Using LDA in VASP, we look for the thickness of a film with (001) faces at which the mean nearest-neighbour distance of HfC (rock salt) comes to 2.2401 Å, with a tolerance of 0.0020 Å. We can only run the calculations at 4.6, 6.9, 9.2 and 11.4 Å.

At 4.6 Å, our first run yields 2.1745 Å.

I start at one end of the range, and the result falls short. This leaves settings on one side only. With 6.9 Å, the value becomes 2.2359 Å.

We are moving the right way but have not yet reached the target, so we continue to 11.4 Å and obtain 2.2459 Å.

Since the results at 6.9 Å and 11.4 Å bracket the target, we choose 9.2 Å, which lies between them, and obtain 2.2409 Å.

This meets the target of 2.2401 Å within the tolerance, and the search finishes after four runs.